Biaxial strain in the (0001) plane as a handle on the in-plane stress of SiO2 (P3_221)

So, for SiO2 (P3_221), we're looking for the biaxial strain in the (0001) plane where the in-plane stress comes out at -0.4 GPa, within 0.1 GPa. Each run is an LDA calculation in VASP 6.6.1. Here the choice is fixed in advance: a run is possible at -1, -0.5, +0.5 and +1 % and at no other setting.

We start at +1 % and get 0.8 GPa. So far the result is too high. We know that more stretching needs more tensile stress. That points us to +0.5 %, which comes out at 0.4 GPa. If the change were linear, the target would be at about -0.50 %. Nearest to that is -0.5 %, and the run there gives -0.4 GPa. Here the result is inside the tolerance, and the search is done after three runs.